At which pressure does the minimum direct gap of MgZrF6 (Fm-3m) come to 9.96 eV, within 0.06 eV? We settle this by calculations with HSE06@PBE in GPAW 26.7.0. Before these calculations, all structures were relaxed with PBE. Calculations are available only at the following settings: 0, 5, 10 and 20 GPa.

A first calculation at 0 GPa yields 9.47 eV.
The opening run was placed at the edge of the range of settings. Its result fell short of the target, which leaves only the settings on one side to explore. Moving to 5 GPa gives 9.68 eV.
A linear estimate from the last two points puts the target near 11.7 GPa, so we run at 10 GPa, the closest setting, and obtain 9.85 eV.
That moved in the right direction without reaching the target. A run further on, at 20 GPa, gives 10.14 eV.
The search ends without a match. The target of 9.96 eV lies between the results for 10 GPa and 20 GPa, two neighbouring settings, yet neither is close enough. Of the two, 10 GPa comes nearest, with 9.85 eV. Interpolating linearly between them places the target at roughly 13.8 GPa.